Exercise: at which pressure does the density of Cs2CaSnBr6 (P4/mmm) reach 3.919 g/cm³, within 0.020 g/cm³? We answer this with rev-vdW-DF2 calculations in CP2K 2026.2. Consider only 0, 0.5, 1 and 2 GPa, since runs at any other setting are not possible here.

We begin at 0 GPa and obtain 3.872 g/cm³. The value so far is too low. Since pressure raises the density, the next setting is 1 GPa. It gives 4.038 g/cm³. From the last two runs, a linear estimate gives 0.28 GPa. The run at the nearest setting, 0.5 GPa, yields 3.958 g/cm³. Result. Between 0 GPa and 0.5 GPa there is no further setting, and the target 3.919 g/cm³ lies between their results. Neither is within the tolerance. The best available choice is 0.5 GPa, which gives 3.958 g/cm³. Interpolating linearly, the target corresponds to about 0.27 GPa.